# Control of the in-plane stress of GeSiC2 (R3m) by biaxial strain in the (11-20) plane

The target is an in-plane stress of 2.4 GPa ± 0.5 GPa for GeSiC2 (R3m). The required biaxial strain in the (11-20) plane is found from PBEsol runs in VASP. Calculations are available only at -1, -0.5, +0.5 and +1 %.

At −0.5 %, the result is −2.6 GPa. With the value too low, the next step follows from physics: more stretching needs more tensile stress. Hence +1 %, giving 4.9 GPa. Linear estimation puts the target at about +0.50 %. The nearest setting available is +0.5 %, giving 2.5 GPa. This satisfies the tolerance, and the search is complete after three runs.